# Ionisation energy across films with (11-20) faces

We look for a crystal among 10 films with (11-20) faces with an ionisation energy of 4.428 eV. A deviation of up to 0.050 eV is accepted. Each candidate is calculated separately with GPAW 26.7.0 at the PW91 level. The geometries come from an earlier relaxation with PBEsol. We already have band gaps for all candidates from earlier calculations. They are listed below.

| candidate | crystal structure | film | band gap (eV) |
|---|---|---|---|
| GaInAsP(11-20) | P3m1 | 4.1 Å | 1.9 |
| BeO(11-20) | wurtzite | 8.1 Å | 6.0 |
| GaAlAs2(11-20) | R3m | 14.0 Å | 0.8 |
| InN(11-20) | wurtzite | 3.5 Å | 1.2 |
| MgTiNi2Bi2(11-20) | R3m | 4.3 Å | 0.3 |
| Al2SbP(11-20) | R3m | 4.1 Å | 1.9 |
| GeTe(11-20) | R3m | 6.2 Å | 0.5 |
| Ga2AsP(11-20) | R3m | 7.8 Å | 1.2 |
| Zn2TeSe(11-20) | P3m1 | 8.3 Å | 2.0 |
| ZnHgSeS(11-20) | P3m1 | 8.0 Å | 1.3 |

For films with (11-20) faces, earlier results link band gap and ionisation energy. A larger band gap usually means a higher ionisation energy. The choice follows that link. For Al2SbP(11-20), the first candidate, we get 5.397 eV. Since the value is too high, we look for a smaller band gap. MgTiNi2Bi2(11-20) has 0.3 eV. It gives 4.154 eV. Drawing a straight line through the last two results gives a band gap of about 0.7 eV. We pick GaAlAs2(11-20), whose band gap of 0.8 eV is closest. It gives 5.040 eV. A straight line through the last two results puts the target at a band gap of about 0.5 eV. Of the remaining candidates, GeTe(11-20) comes nearest (0.5 eV). It gives 4.796 eV. Status: finished, no crystal found. From the results and the search rule, the wanted crystal would need a band gap from 0.3 eV to 0.5 eV. No remaining candidate has a band gap in that span. The closest value was the one for MgTiNi2Bi2(11-20), at 4.154 eV.